We want the estimated Vickers hardness of In4As3P (Pmm2) to be 5.7 GPa, within 0.1 GPa. The question is which share of In replaced by Al gives this. Calculations with PET-OMAD-S in UPET 0.3.1 answer it. A calculation is possible at 0, 25, 50, 75 and 100 %, but at no other setting.

Start with 0 %. The calculation returns 4.0 GPa. Since the first run sits at the end of the range and gives a value that is too low, only one direction is open. We try 50 %. This gives 4.5 GPa. This is closer, but the target is not yet reached. We go further, to 100 %. There we get 5.6 GPa. This value is close enough to the target of 5.7 GPa. The search stops here.